Among 10 crystals that contain palladium, the workflow seeks one with a maximum atomic spin moment within 0.10 μB of 3.46 μB, calculating the maximum atomic spin moment with PBEsol in Quantum ESPRESSO for one candidate at a time. The table lists the density of states near the Fermi level for each candidate, taken from earlier calculations.

```json
[
  {"candidate": "FeCoPd", "structure": "P3m1", "DOS within 0.2 eV of the Fermi level (states/eV per atom)": 1.196},
  {"candidate": "Ni7Pd", "structure": "P2/m", "DOS within 0.2 eV of the Fermi level (states/eV per atom)": 1.625},
  {"candidate": "FeNiPdPt", "structure": "Pmmm", "DOS within 0.2 eV of the Fermi level (states/eV per atom)": 0.821},
  {"candidate": "Co3Pd2", "structure": "I4/mmm", "DOS within 0.2 eV of the Fermi level (states/eV per atom)": 0.962},
  {"candidate": "CoPd", "structure": "Pmmn", "DOS within 0.2 eV of the Fermi level (states/eV per atom)": 1.092},
  {"candidate": "CoNiPd2", "structure": "P2/m", "DOS within 0.2 eV of the Fermi level (states/eV per atom)": 1.336},
  {"candidate": "Ni3Pd", "structure": "P-6m2", "DOS within 0.2 eV of the Fermi level (states/eV per atom)": 2.001},
  {"candidate": "CrPdSb2", "structure": "P-3m1", "DOS within 0.2 eV of the Fermi level (states/eV per atom)": 0.657},
  {"candidate": "Mn3Ni2Pd", "structure": "P2/m", "DOS within 0.2 eV of the Fermi level (states/eV per atom)": 0.601},
  {"candidate": "Mn2AgPdAs2", "structure": "P-4m2", "DOS within 0.2 eV of the Fermi level (states/eV per atom)": 0.589}
]
```

For crystals that contain palladium, the maximum atomic spin moment is mostly smaller where the density of states near the Fermi level is higher, according to earlier results. The next candidate is chosen on this basis. FeCoPd comes first and gives 2.73 μB. To raise the result, Co3Pd2 is tried, with a lower density of states near the Fermi level of 0.962 states/eV per atom. It gives 1.97 μB. The step to Co3Pd2 led away from the target, which shows that density of states near the Fermi level is only a rough guide. The search proceeds. Next, with a lower density of states near the Fermi level: Mn2AgPdAs2 (0.589 states/eV per atom), giving 3.67 μB. The linear estimate from the last two results is a density of states near the Fermi level of about 0.635 states/eV per atom. The closest candidate left is CrPdSb2, at 0.657 states/eV per atom, which gives 2.89 μB. Too low. A candidate with a lower density of states near the Fermi level is next, Mn3Ni2Pd (0.601 states/eV per atom), which gives 3.53 μB. Mn3Ni2Pd gives 3.53 μB, which meets the target of 3.46 μB. The search took five runs.